The question is at which strain along [111] under uniaxial stress the volume per atom of GaN (zinc blende) comes to 11.49 Å³, within 0.02 Å³. It was answered by calculations with PET-MAD-S 1.6 using UPET 0.3.1. Only the values -1.5, 0, +1.5 and +3 % can be sampled in the calculations.

At 0 %, the first calculation yielded 11.37 Å³.
The result up to this point was too low. This, together with the fact that stretching a crystal usually gives it more volume, led to +3 % being calculated next, and 11.60 Å³ was obtained.
According to a straight line through the two latest results, the target lies at about +1.6 %. At +1.5 %, the nearest possible setting, 11.48 Å³ was obtained.
This result is within the tolerance, so the search was concluded.